# Finding the share of In replaced by Ga that gives LiInSe2 (R3m) a target density

At which share of In replaced by Ga does the density of LiInSe2 (R3m) come to 4.412 g/cm³, within 0.010 g/cm³? To answer this, MACE-MPA-0+D3(BJ) calculations are run in MACE at several settings. Calculations are possible at 0, 25, 50 and 75 %. Settings in between these values are not covered.

The starting point is 0 %, and the result there is 4.534 g/cm³.
Because the first run was made at an extreme setting and came out too high, every remaining choice lies on one side of it. The workflow therefore moves to 50 %, and this run returns 4.408 g/cm³.
This value matches 4.412 g/cm³ within the tolerance, which ends the search.
If the results are interpolated, the setting for exactly 4.412 g/cm³ comes out at about 48.4 %.